Which of these 14 films that contain gallium has a band gap of 1.3 eV, give or take 0.1 eV? We work through them one by one with PBEsol runs in VASP 6.6.1.

For a start, here is the mean nearest-neighbour distance of each candidate from earlier calculations.

| candidate | crystal structure | film | mean nearest-neighbour distance (Å) |
|---|---|---|---|
| Al4GaP5(11-20) | R3m | 7.7 Å | 2.334 |
| Sc2GaPd2Sb(110) | – | 9 Å, Ga at the surface | 2.592 |
| Ga3InSbAs3(010) | Cm | 10.4 Å | 2.493 |
| AlGaInSb3(100) | Imm2 | 4.4 Å | 2.652 |
| Ga3Sb2P(010) | Imm2 | 18.7 Å | 2.454 |
| AlGa2N3(010) | Imm2 | 9.5 Å | 1.882 |
| AlGa2AsP2(11-20) | P3m1 | 9.8 Å | 2.355 |
| GaInP2(11-20) | R3m | 8.0 Å | 2.383 |
| GaInPt(110) | half-Heusler | 4.4 Å | 2.545 |
| AlGaCuIr(110) | – | 8 Å, Ga at the surface | 2.536 |
| Ga5As4P(100) | Imm2 | 4.0 Å | 2.359 |
| LiGaPd2(110) | Heusler | 8.4 Å | 2.533 |
| Ga2In2Sb3P(11-20) | – | 9 Å, P at the surface | 2.541 |
| Al2GaAsP2(11-20) | P3m1 | 3.9 Å | 2.313 |

For films that contain gallium, past results show mean nearest-neighbour distance and band gap mostly moving in opposite directions: a larger mean nearest-neighbour distance, a smaller band gap. That steers the search.

The first run is AlGaCuIr(110), giving 0.0 eV. That falls short. Trying a smaller mean nearest-neighbour distance with Al2GaAsP2(11-20) (2.313 Å) gives 1.9 eV. A straight line through the last two results puts the target at a mean nearest-neighbour distance of about 2.383 Å. Of those left, GaInP2(11-20) (2.383 Å) is closest, and it gives 1.3 eV. That settles it: this is the crystal we were looking for.